The question here is at which pressure the lattice parameter a of ScTaGe2O6 (Fm-3m) reaches 8.0372 Å, within 0.0040 Å, and we answer it with PBE calculations in VASP. The calculations can only be carried out at 0, 1.5, 3 and 4.5 GPa, so the answer has to come from among these settings.

The first run, at 0 GPa, gives 8.0625 Å.

Our current value is too high. Physics points the way here: pressure usually shortens the lattice parameters. Following that, we moved to 3 GPa and obtained 8.0147 Å.

Fitting a straight line through the two most recent results gives about 1.6 GPa, and the nearest setting, 1.5 GPa, yields 8.0381 Å.

That is close enough to the target of 8.0372 Å, and no further runs are needed.